The task is to find the pressure that puts the density of HfTi3O8 (Cm) at 5.53 g/cm³, with a tolerance of 0.03 g/cm³. We calculate with PBE, using VASP 6.6.1. The available settings are 0, 5, 10 and 20 GPa. There are no runs at any other setting.

We start at 0 GPa. That gives 4.84 g/cm³. Current value: too low. The physics says that pressure raises the density, so the next setting is 5 GPa, and it yields 4.98 g/cm³. On a straight line through the last two results, the target sits at about 24.6 GPa. At 20 GPa, the nearest setting, we get 5.53 g/cm³. That is within the tolerance, so the search stops here.

Here are all the runs from above, in the order they were done.

| pressure (GPa) | density (g/cm³) |
|---|---|
| 0 | 4.84 |
| 5 | 4.98 |
| 20 | 5.53 |